**Among crystals that contain scandium, one crystal with the wanted minimum direct gap**

The aim is to find, among 12 crystals that contain scandium, one with a minimum direct gap of 4.39 eV within 0.10 eV. Candidates are calculated one at a time with PBEsol in VASP.

The table below lists the mean nearest-neighbour distance for each candidate, taken from earlier calculations.

| candidate | mean nearest-neighbour distance (Å) |
|---|---|
| YSc3Al3N7 (R3m) | 2.16 |
| Y4Sc3InN8 (P2/m) | 2.31 |
| YSc2Ga2N5 (Immm) | 2.17 |
| Sc2AlGa3PN5 (P3) | 1.99 |
| ScAlIn2As4 (P3m1) | 2.56 |
| Sc2Ga3InN6 (P-3m1) | 2.17 |
| MgSc4CdO8 (F-43m) | 2.08 |
| LuSc2AlO6 (P-6m2) | 2.01 |
| KSc2AgSe4 (P2/m) | 2.75 |
| Sc3AlO6 (R3) | 1.97 |
| LiScO2 (I4_1/amd) | 2.10 |
| LaScInN3 (I4mm) | 2.21 |

Among crystals that contain scandium, a larger mean nearest-neighbour distance has in earlier results mostly gone with a smaller minimum direct gap. The search makes use of this.

The first candidate is YSc2Ga2N5, whose minimum direct gap comes out as 0.94 eV. This is too low, so a crystal with a smaller mean nearest-neighbour distance is taken next: Sc2AlGa3PN5, whose mean nearest-neighbour distance is 1.99 Å. It gives 2.28 eV. The value lies below the target. The next candidate has a smaller mean nearest-neighbour distance: Sc3AlO6, at 1.97 Å, which gives 4.45 eV. With the target at 4.39 eV, this result is close enough, and the search concludes with this crystal.